To find out at which biaxial strain in the (110) plane the density of La3In4Ge (I4/mcm) equals 6.791 g/cm³ within 0.004 g/cm³, a series of CHGNet 0.3.0 runs was made in the chgnet package. We only have calculations at -0.75, 0, +0.75 and +1.5 %, so those are the settings to choose from.

The search begins at 0 %, with a result of 6.853 g/cm³. So far the result is too high. We know that stretching a crystal usually lowers its density, so the search moves to +0.75 %. That run gives 6.822 g/cm³. The last two points, joined by a straight line, hit the target at about +1.50 %. At +1.5 %, the nearest setting on offer, the result is 6.790 g/cm³. That counts as a match for the target, and the search ends here after three runs.